The search covered 13 lead-doped crystals, and the aim was a change in volume per atom of 4.08 %, within 0.10 %. The change in volume per atom was obtained for each candidate in turn with r2SCAN in VASP.

Earlier calculations had already given the distance to the site's neighbours for every candidate. These values are collected below.

<table>
<tr><th>candidate</th><th>crystal structure</th><th>defect</th><th>mean distance to neighbours (Å)</th></tr>
<tr><td>Al5Cu</td><td>P-3m1</td><td>Pb-doped, cell of 24 atoms</td><td>2.8803</td></tr>
<tr><td>Na2MgC2O6</td><td>R-3</td><td>Pb-doped, cell of 44 atoms</td><td>2.6146</td></tr>
<tr><td>AlCuS2</td><td>I-42d</td><td>Pb-doped, cell of 32 atoms</td><td>2.6482</td></tr>
<tr><td>Ga3AgAs2Se2</td><td>P-4m2</td><td>Pb-doped, cell of 32 atoms</td><td>2.7700</td></tr>
<tr><td>Mg3BN3</td><td>P6_3/mmc</td><td>Pb-doped, cell of 42 atoms</td><td>2.5108</td></tr>
<tr><td>ScVO4</td><td>I4_1/a</td><td>Pb-doped, cell of 24 atoms</td><td>2.0602</td></tr>
<tr><td>Al3GaSb3As</td><td>R3m</td><td>Pb-doped, cell of 32 atoms</td><td>2.9042</td></tr>
<tr><td>KI</td><td>rock salt</td><td>Pb-doped, cell of 32 atoms</td><td>3.5447</td></tr>
<tr><td>RuSb2</td><td>Pnnm</td><td>Pb-doped, cell of 24 atoms</td><td>2.9458</td></tr>
<tr><td>AlGa2As3</td><td>P3m1</td><td>Pb-doped, cell of 24 atoms</td><td>2.7230</td></tr>
<tr><td>Cr2CdSe4</td><td>spinel</td><td>Pb-doped, cell of 28 atoms</td><td>2.8663</td></tr>
<tr><td>Si</td><td>diamond</td><td>Pb-doped, cell of 54 atoms</td><td>2.5599</td></tr>
<tr><td>AlGa3P2N2</td><td>P3m1</td><td>Pb-doped, cell of 32 atoms</td><td>2.3772</td></tr>
</table>

In choosing among the candidates, use was made of earlier results for lead-doped crystals: those with a larger distance to the site's neighbours had mostly shown a smaller change in volume per atom.

A first calculation, for Pb-doped Si, gave a change in volume per atom of 1.38 %. This was too low, so a crystal with a smaller distance to the site's neighbours was taken next: Pb-doped ScVO4, whose distance to the site's neighbours was 2.0602 Å. It gave 4.89 %. Too high a value led to Pb-doped AlGa3P2N2, whose distance to the site's neighbours of 2.3772 Å was larger. The calculation gave 4.02 %. This crystal matched the target, and the search was complete after three runs.